Which of 13 crystals that contain lithium has an elastic constant C12 of 120.59 GPa, within 3.00 GPa? Candidates are calculated one after another with PBEsol in GPAW. The volume per atom of each candidate is known from earlier calculations and is listed below.

| candidate | structure | volume per atom (Å³) |
|---|---|---|
| LiTiFePt | F-43m | 12.880 |
| LiGa3 | Cu3Au type | 16.179 |
| Li3P | Fm-3m | 13.064 |
| Li3Cd | Fm-3m | 17.834 |
| LiAuI2 | R3m | 32.428 |
| LiZn2 | P6/mmm | 14.361 |
| LiHgAs | half-Heusler | 20.697 |
| LiGaGe | half-Heusler | 17.768 |
| KLiZnTe2 | I-4m2 | 27.596 |
| LiTl | Fd-3m | 21.194 |
| LiGaCdPt | F-43m | 15.446 |
| NaLi5P2 | P3m1 | 16.082 |
| LiCd2Pt | Heusler | 16.658 |

Among crystals that contain lithium, a larger volume per atom has mostly been found together with a lower elastic constant C12 in earlier calculations, and the search is guided accordingly.

For LiGaCdPt, the first candidate, the elastic constant C12 comes out as 105.74 GPa. Too low. A smaller volume per atom is chosen next, that of Li3P (13.064 Å³), which yields 34.43 GPa. The value for Li3P departs from the target despite the rule of thumb, indicating that the volume per atom is not decisive by itself. The search proceeds. Since the value is too low, LiTiFePt is calculated next for its smaller volume per atom of 12.880 Å³. The result is 119.25 GPa. With three runs made in total, this crystal is identified as the one sought.